# Finding a crystal with a set maximum gap near the Fermi level among point defects in crystals that contain sulfur

This brief looks among 8 point defects in crystals that contain sulfur for one with a maximum gap near the Fermi level of 2.54 eV, with a tolerance of 0.06 eV. Runs use HSE06+D3 in VASP 6.6.1, one candidate at a time.

The table below lists the distance to the site's neighbours of every candidate, taken from earlier calculations.

```
candidate,crystal structure,defect,mean distance to neighbours (Å)
SiS2,CdI2 type,5.56% Se,2.41
Bi2Te2S,R-3m,"Sb-doped, cell of 35 atoms",2.98
Sb2S3,Pnma,"Se-doped, cell of 40 atoms",2.65
GaS,R-3m,12.5% Al,2.34
HgS,P3_221,16.7% Cd,2.55
SnS2,P6_3mc,5.56% Se,2.52
P2S7,P-1,"Sb-doped, cell of 36 atoms",2.49
Sb2AsS2,C2/m,"Mn-doped, cell of 30 atoms",2.55
```

I rely on a trend from earlier results for point defects in crystals that contain sulfur: those whose distance to the site's neighbours is larger mostly have a maximum gap near the Fermi level that is smaller. Starting with Mn-doped Sb2AsS2, I obtain 0.35 eV. Below the target, so the next candidate should have a smaller distance to the site's neighbours. GaS with 12.5% Al, at 2.34 Å, gives 2.55 eV. It matches the target of 2.54 eV, and I stop after two runs.